The aim is to identify which of 12 films with (010) faces that contain arsenic has a surface energy of 0.38 J/m², within 0.03 J/m². The surface energy is calculated for one candidate at a time, using PBEsol in VASP.

Values of the mean nearest-neighbour distance from earlier calculations are available for each candidate and are shown in the table below.

```
candidate          crystal structure    film  mean nearest-neighbour distance (Å)
In3SbAsP(010)                     Cm   8.7 Å                               2.5948
Ga2InAsP2(010)                    Cm   8.0 Å                               2.3846
Al6Sb3AsP2(010)                   Cm   6.2 Å                               2.4439
Ga2AsN(010)                       Cm   5.3 Å                               2.0238
GaInAsP(010)                      Pm   6.1 Å                               2.4196
AlNi2As(010)                  Pmc2_1   5.6 Å                               2.3155
Al2InAs2P(010)                    Cm   6.1 Å                               2.4173
Ca2Si2As3Br3(010)                 Cm   6.2 Å                               2.4968
AlGa3As2P2(010)                   Cm   7.9 Å                               2.3615
Al2SbAs(010)                      Cm   5.3 Å                               2.6784
HfMoAs4(010)                      Cm   8.4 Å                               2.5471
GaIn2AsP2(010)                  Imm2  18.4 Å                               2.4368
```

The selection of candidates is guided by earlier results for films with (010) faces that contain arsenic, in which a larger mean nearest-neighbour distance mostly goes with a lower surface energy.

For HfMoAs4(010), the first crystal considered, the calculation gives 1.65 J/m².

As the result is too high, a candidate with a larger mean nearest-neighbour distance is taken next. For Al2SbAs(010) (2.6784 Å), the calculation gives 0.36 J/m².

This crystal is therefore the one sought, and the search ends after two runs.